The target was a product of resistivity and mean free path of 7.91 ×10⁻¹⁶ Ω m² for CuPd (CsCl type), with a tolerance of 0.03 ×10⁻¹⁶ Ω m², and the setting to find was the pressure. All runs used PBEsol in Quantum ESPRESSO. The set of settings open to calculation was 0, 3, 6 and 12 GPa, and nothing else.

The starting point was 0 GPa, and the run there gave 8.55 ×10⁻¹⁶ Ω m². The result from the first run, made at an end setting, was too high. Because no setting existed past that end, the search could only continue in one direction, and 3 GPa gave 8.32 ×10⁻¹⁶ Ω m².

A straight line through the last two runs reached the target at about 8.3 GPa. The nearest available setting was 6 GPa, which gave 8.15 ×10⁻¹⁶ Ω m². A linear estimate from the previous two points gave about 10.2 GPa. I ran the nearest available setting, 12 GPa, which gave 7.90 ×10⁻¹⁶ Ω m². The result was within the tolerance, which ended the search after four runs.